## What pressure gives SrSnO3 (cubic perovskite) the minimum direct gap we are after

At what pressure does the minimum direct gap of SrSnO3 (cubic perovskite) reach 2.666 eV, to within 0.040 eV? Calculations with PBEsol in GPAW answer the question. The choice is limited, as the calculations can be carried out only at 0, 2.5, 5 and 10 GPa.

The opening run is made at 0 GPa and returns 2.270 eV. The search began at an extreme setting, and the result came out too low. That leaves settings on one side only. Trying 5 GPa next gives 2.675 eV. That is within the tolerance, so the search stops here. Exactly 2.666 eV would come at roughly 4.89 GPa, to judge by interpolating between the runs.